## Finding the pressure that gives LaTaSi2O8 (I-4m2) the wanted volume per atom

Using PBE in CP2K, we look for the pressure at which LaTaSi2O8 (I-4m2) reaches a volume per atom of 11.90 Å³, allowing 0.02 Å³ either way. Runs can only be done at the following settings: 0, 2.5, 5 and 7.5 GPa.

Starting at 0 GPa, we get 12.07 Å³.

The value so far is too high. Since pressure lowers the volume per atom, the next setting to try is 2.5 GPa, and it gives 11.90 Å³.

The target of 11.90 Å³ is met within the tolerance, and the search ends here.